To find a crystal among 11 crystals that contain aluminium with a minimum direct gap of 3.1 eV to within 0.1 eV, sequential PBE+D3(BJ) calculations were carried out in PySCF. The crystal structures had been relaxed with PBEsol before these calculations.

The mean atomic mass, already known for every candidate, is listed in the following table.

| candidate | structure | mean atomic mass (u) |
|---|---|---|
| Al2B3As5 | R3m | 46 |
| Al4SbAs2P | R3m | 51 |
| Al3GaSb4 | P-4m2 | 80 |
| GaAlP2 | P-4m2 | 40 |
| Al3AsP2 | P3m1 | 36 |
| AlSb | zinc blende | 74 |
| AlBAs2 | P-4m2 | 47 |
| AlGa2N3 | P3m1 | 35 |
| AlBN2 | P-4m2 | 16 |
| AlGa2Sb3 | P3m1 | 89 |
| GaAlAs2 | P-4m2 | 62 |

Earlier results for crystals that contain aluminium showed that those with a higher mean atomic mass mostly had a smaller minimum direct gap. This trend guided the choice of candidates.

The search started with Al2B3As5 and obtained 0.7 eV. Since the value fell short of the target, the next candidate was chosen with a lower mean atomic mass. The calculation for AlBN2 (16 u) yielded 3.1 eV. This value fell within the tolerance, so the crystal was accepted and the search was concluded.